The task was to find a crystal with a minimum direct gap of 3.2 eV, within 0.1 eV, among 8 crystals of space group Cm. Calculations used LDA in SIESTA, one crystal after another.

The table shows the volume per atom of the candidates, as found in earlier calculations.

| candidate | volume per atom (Å³) |
|---|---|
| CdGe2SnN4 | 13.3 |
| ZnCd3Se2S2 | 24.6 |
| ZrTiO4 | 13.0 |
| Mg3SnO4 | 13.1 |
| Ga3AlN4 | 10.9 |
| AlGaIn4P6 | 23.3 |
| Mg3ZnO4 | 10.9 |
| GaAlN2 | 10.7 |

Among crystals of space group Cm, a larger volume per atom had mostly gone with a smaller minimum direct gap in earlier results. We used this to choose.

We started with Mg3SnO4. It gave 2.1 eV. The value fell short, so we moved to a smaller volume per atom. GaAlN2, at 10.7 Å³, gave 3.2 eV. This was the one. It met the target of 3.2 eV, and the search ended after two runs.